# What pressure brings Zn2TeSe (P3m1) to the wanted maximum zone-centre phonon frequency without LO shift

The task is to find the pressure at which Zn2TeSe (P3m1) has a maximum zone-centre phonon frequency without LO shift of 255 cm⁻¹, to within 2 cm⁻¹. The maximum zone-centre phonon frequency without LO shift is calculated with PBEsol in VASP. Calculations can only be carried out at the following settings: 0, 2, 4, 6 and 8 GPa.

At 0 GPa, the first calculation gives 212 cm⁻¹.

Next comes 4 GPa, which gives 235 cm⁻¹. It is chosen because the first run, made at the extreme setting, gave a value that was too low, so only settings on the opposite side are left to try.

A straight line through the last two runs reaches the target at about 7.5 GPa. The nearest available setting is 8 GPa, which gives 256 cm⁻¹.

The search is therefore complete after three runs, with the result within the tolerance.